The aim is to find the biaxial strain in the (0001) plane that brings the strain normal to the plane of CoRh (WC type) to -0.600 %, with a tolerance of 0.100 %. Runs were done with PBE in GPAW. It should be kept in mind that calculations are possible at -2, -1, +1 and +2 % and at no other settings.

The first run, at -2 %, gives 1.216 %. The value so far is too high. Since a crystal that is stretched in a plane usually gets thinner across it, the next run uses -1 %, which gives 0.617 %. From a straight line through the two most recent results, the target should be met near +1.0 %. The run was made at +1 %, the nearest possible setting, giving -0.617 %. The result is close enough to the target of -0.600 %, and three runs were needed in total.